Tuning the mean nearest-neighbour distance of InN (zinc blende) by pressure

At which pressure does InN (zinc blende) have a mean nearest-neighbour distance of 2.16 Å, to within 0.01 Å? We address this with MACE-MPA-0 calculations in MACE. Runs were possible only at the settings 0, 5, 10 and 15 GPa.

Run one is at 0 GPa, with a result of 2.19 Å.

The result so far is too high. It is known that pressure usually brings the atoms closer together. The next run therefore uses 5 GPa. It gives 2.16 Å. This value meets the target of 2.16 Å within the tolerance. The search is complete.